Calculations with SevenNet-0 in SevenNet 0.13.0 were used to find the pressure at which Ni3Sn4 (C2/m) attains a volume per atom of 17.39 Å³, within 0.05 Å³. No settings other than 0, 1.5, 3 and 6 GPa can be used in the calculations.

The calculation at 0 GPa, the first of the series, gave 18.30 Å³. The result up to this point was too high. This, together with the fact that pressure lowers the volume per atom, led to 3 GPa being calculated next, and 17.80 Å³ was obtained. According to a straight line through the two latest results, the target lies at about 5.5 GPa. At 6 GPa, the nearest possible setting, 17.38 Å³ was obtained. The value agrees with the target of 17.39 Å³ within the tolerance, and the search was therefore stopped after three runs.